From a set of 12 crystals that contain vanadium, a crystal with an effective hole mass of 2.07 mₑ, within 0.09 mₑ, is to be found. For this, r2SCAN calculations in VASP are carried out on one candidate after another. For each candidate, the minimum direct gap has already been calculated. The values are as follows.

| candidate | structure | minimum direct gap (eV) |
|---|---|---|
| Cs2SrV4O12 | P4/mmm | 2.957 |
| Na3V6N11 | P4bm | 1.398 |
| Li2NbVO6 | P4/m | 1.234 |
| VBO4 | I-4 | 3.268 |
| K6NbVSe8 | R3 | 1.580 |
| VGaC2 | P6_3mc | 0.906 |
| Cs2LiVS4 | Fddd | 1.887 |
| VCu3SeS3 | R3m | 1.480 |
| NbVO5 | Pmn2_1 | 2.275 |
| YVS4 | I4_1/amd | 0.960 |
| Sc2TaVO8 | I-4 | 2.870 |
| V2O5 | P2_1/c | 1.947 |

Earlier results for crystals that contain vanadium show that those with a larger minimum direct gap mostly have a larger effective hole mass. This guides the choice of candidates.

The first crystal taken up is Li2NbVO6, and its effective hole mass is found to be 1.77 mₑ.

To bring the result up, a candidate with a larger minimum direct gap is needed. The next calculation is for K6NbVSe8, with a minimum direct gap of 1.580 eV, and gives 1.20 mₑ.

Against the expected tendency, K6NbVSe8 takes the result further from the target. The minimum direct gap evidently does not determine the outcome alone, and the search goes on. Because the result lies below the target, the choice falls on a crystal with a larger minimum direct gap, namely NbVO5 (2.275 eV). The calculated value is 2.11 mₑ.

This satisfies the tolerance, so the crystal is the one sought. The search required three runs in total.